Which strain along [100] under uniaxial stress gives Si2GeO6 (C2) the wanted volume per atom

Goal: a volume per atom of 13.93 Å³ for Si2GeO6 (C2), within 0.01 Å³, by choice of strain along [100] under uniaxial stress. The runs are done with rigid-ion Morse in LAMMPS. The calculations can be set up for the following settings and no others: 0, +0.8, +1.6 and +2.4 %.

At 0 %, the first calculation yields 13.73 Å³. So far the result is too low. We know that stretching a crystal usually gives it more volume. This points to +0.8 % as the next setting, which gives 13.81 Å³. The direction was right, the step too short. Going further to +2.4 % gives 13.94 Å³. The result lies within the tolerance, and the target of 13.93 Å³ is met after three runs. The exact value 13.93 Å³ would lie at about +2.277 %, interpolating between the runs.

The table gives each of these runs in the order in which they were carried out.

| strain (%) | volume per atom (Å³) |
|---|---|
| 0 | 13.73 |
| 0.8 | 13.81 |
| 2.4 | 13.94 |